Among 9 films that contain indium, which one reaches a surface energy of 0.364 J/m², within 0.020 J/m²? We calculate the surface energy with PBEsol in VASP 6.6.1, candidate by candidate.

The following table lists the mean nearest-neighbour distance of the candidates. All values come from earlier calculations.

| candidate | crystal structure | film | mean nearest-neighbour distance (Å) |
|---|---|---|---|
| GaInBiSb(11-20) | R3m | 9.1 Å | 2.73 |
| In2AuSb2(001) | P2/c | 5.7 Å | 2.72 |
| In5P3N2(100) | Imm2 | 7.8 Å | 2.27 |
| GaInSb2(11-20) | R3m | 4.5 Å | 2.66 |
| LiInO2(001) | I4_1/amd | 4.6 Å | 2.15 |
| InAs(11-20) | wurtzite | 4.3 Å | 2.58 |
| GaInAs2(11-20) | R3m | 6.2 Å | 2.49 |
| In3Ag2(10-10) | P-3m1 | 4.1 Å | 2.86 |
| GaIn2Te2Se(11-20) | P3m1 | 6.3 Å | 2.77 |

Earlier results for films that contain indium show a trend. Those with a larger mean nearest-neighbour distance mostly have a lower surface energy. We use this to guide the choice.

First candidate: LiInO2(001), with a surface energy of 0.883 J/m². The last result is too high. So the next candidate has a larger mean nearest-neighbour distance: GaInBiSb(11-20), at 2.73 Å. It gives 0.359 J/m². This is the crystal we wanted. No further candidates are needed.